**Finding the strain along [001] under uniaxial stress at which ZrNbMoN3 (P2_1/m) reaches a target density**

To determine at which strain along [001] under uniaxial stress the density of ZrNbMoN3 (P2_1/m) comes to 8.38 g/cm³ (within 0.01 g/cm³), we performed a series of PBEsol calculations with Quantum ESPRESSO 7.5. Runs can be carried out only at -1, 0, +1 and +2 %, with no intermediate settings.

We began at 0 %, which yields 8.43 g/cm³. So far the value is too high. It is known that stretching a crystal usually lowers its density, and the search therefore continues with +2 %, for which we obtain 8.34 g/cm³. From a straight line through the last two points, the target should lie at roughly +1.1 %. The run at +1 %, the nearest setting available, yields 8.39 g/cm³. The value is within the tolerance, which ends the search.